## Screening crystals that contain indium by band gap

We calculate the band gap of 9 crystals that contain indium one after another, with PBEsol in Quantum ESPRESSO 7.5, until one lands within 0.1 eV of 1.2 eV. All structures were relaxed with r2SCAN before these calculations.

The following list shows the mean atomic mass, known for all candidates.

<table>
<tr><th>candidate</th><th>structure</th><th>mean atomic mass (u)</th></tr>
<tr><td>MgIn4CdS8</td><td>F-43m</td><td>60.9</td></tr>
<tr><td>ScGaIn2N4</td><td>Cm</td><td>50.0</td></tr>
<tr><td>Al2InN3</td><td>Cmc2_1</td><td>35.1</td></tr>
<tr><td>In2TeS</td><td>R-3m</td><td>97.3</td></tr>
<tr><td>In2SiGeO7</td><td>C2/m</td><td>40.2</td></tr>
<tr><td>In2TeS2</td><td>I4/mmm</td><td>84.3</td></tr>
<tr><td>Al3InO6</td><td>Pm</td><td>29.2</td></tr>
<tr><td>TaInO4</td><td>P2/c</td><td>60.0</td></tr>
<tr><td>InAgSe2</td><td>I-42d</td><td>95.2</td></tr>
</table>

In crystals that contain indium, a higher mean atomic mass usually comes with a smaller band gap, according to earlier results. The search relies on this. We start with In2SiGeO7. Its band gap comes out as 2.4 eV. That is too high, so the next candidate has a higher mean atomic mass: MgIn4CdS8, at 60.9 u. It gives 1.4 eV. The value is too high. Next comes In2TeS2, with a higher mean atomic mass of 84.3 u, and it gives 0.0 eV. The search ends without a match. The results so far and the search rule place the wanted crystal at a mean atomic mass between 60.9 u and 84.3 u, but no untried candidate falls in that range. The closest result is that of MgIn4CdS8, at 1.4 eV.